**Search over pressure for a set volume per atom of TaNb3Bi4 (Pmm2)**

Question: at which pressure does the volume per atom of TaNb3Bi4 (Pmm2) reach 22.33 Å³, within 0.05 Å³? Calculations with WC in SIESTA are used to find out. We can set up runs at 0, 1.5, 3 and 6 GPa and at no other setting.

First run at 0 GPa: 22.88 Å³. Pressure lowers the volume per atom. With the value too high, that points to 1.5 GPa as the next setting. Result: 22.60 Å³.

Straight-line estimate: 2.9 GPa. The run at 3 GPa, nearest to it, yields 22.35 Å³. This meets the target of 22.33 Å³. Search ends.

Below are the runs, in the order they were done.

| pressure (GPa) | volume per atom (Å³) |
|---|---|
| 0 | 22.88 |
| 1.5 | 22.60 |
| 3 | 22.35 |